Finding the biaxial strain in the (0001) plane that gives W2C (P-31m) its desired mean nearest-neighbour distance

The aim here is to find the biaxial strain in the (0001) plane at which W2C (P-31m) attains a mean nearest-neighbour distance of 2.0905 Å, to within 0.0008 Å. The answer comes from calculations with PBEsol, run in SIESTA. Within this study, a crystal can be computed at -2.25, -1.5, -0.75 and 0 % only.

The first run, at 0 %, gives 2.0962 Å.

It is well established that stretching a crystal usually moves its atoms apart. As the current result was too high, the setting -1.5 % was the sensible next choice, and it returned 2.0849 Å.

A straight line through the last two runs reaches the target at about -0.76 %. The nearest available setting is -0.75 %, which gives 2.0905 Å.

The result falls within the tolerance, which concludes the search.